## A search through crystals that contain calcium for a given linear thermal expansion coefficient at 300 K

Calculations with PBEsol in VASP, one candidate at a time, are used to find which of 16 crystals that contain calcium has a linear thermal expansion coefficient at 300 K of 16.2 ×10⁻⁶/K, allowing 0.3 ×10⁻⁶/K.

Each candidate's Debye temperature has been calculated before, and those values are collected below.

```json
[
  {"candidate": "Ca2Bi", "structure": "I4/mmm", "elastic Debye temperature (K)": 226.37},
  {"candidate": "CaH2", "structure": "fluorite", "elastic Debye temperature (K)": 597.10},
  {"candidate": "Ca4TeSe3", "structure": "Pm-3m", "elastic Debye temperature (K)": 306.80},
  {"candidate": "Sr3CaS4", "structure": "Pm-3m", "elastic Debye temperature (K)": 359.35},
  {"candidate": "Ca2Sb", "structure": "I4/mmm", "elastic Debye temperature (K)": 290.97},
  {"candidate": "CaMoO4", "structure": "I4_1/a", "elastic Debye temperature (K)": 413.44},
  {"candidate": "CaHg2", "structure": "P6/mmm", "elastic Debye temperature (K)": 164.88},
  {"candidate": "CaWO4", "structure": "I4_1/a", "elastic Debye temperature (K)": 307.16},
  {"candidate": "SrCaPd4P4", "structure": "Cmmm", "elastic Debye temperature (K)": 371.76},
  {"candidate": "CaAlSiH", "structure": "P3m1", "elastic Debye temperature (K)": 532.66},
  {"candidate": "CsCaF3", "structure": "cubic perovskite", "elastic Debye temperature (K)": 333.33},
  {"candidate": "CaMgGe2O6", "structure": "R-3", "elastic Debye temperature (K)": 561.72},
  {"candidate": "CaGe", "structure": "Cmcm", "elastic Debye temperature (K)": 350.44},
  {"candidate": "Ca3MgGe2", "structure": "Pn-3m", "elastic Debye temperature (K)": 284.03},
  {"candidate": "CaIrSi3", "structure": "I4mm", "elastic Debye temperature (K)": 356.65},
  {"candidate": "CaGa", "structure": "Cmcm", "elastic Debye temperature (K)": 309.70}
]
```

For crystals that contain calcium, previous calculations show that those with a higher Debye temperature usually have a smaller linear thermal expansion coefficient at 300 K, and the search makes use of this trend.

The first candidate is Ca2Bi, and its linear thermal expansion coefficient at 300 K comes out at 18.0 ×10⁻⁶/K. That is too high, so the next candidate should have a higher Debye temperature: Ca3MgGe2, with 284.03 K. It gives 16.4 ×10⁻⁶/K. That is within the tolerance, so this crystal is the one the search was looking for, found after two runs.